The task: find the pressure that gives AgSiB (P6_3/mmc) a change in volume per atom of −4.21 %, within 0.30 %. We use optB86b-vdW in VASP 6.6.1. Only the settings 2.5, 5, 7.5 and 10 GPa are available for a run, and the search stays within them.

At 10 GPa, the first calculation yields −7.85 %. The search starts at the end of the available range, but the value there is too low. As a result, every remaining candidate lies on one side, and 7.5 GPa comes next. It yields −6.19 %. A linear estimate from the last two runs puts the target near 4.5 GPa. We run the nearest available setting, 5 GPa, and obtain −4.36 %. With −4.36 % at 5 GPa, the result lies close enough to −4.21 %, and the search ends after three runs.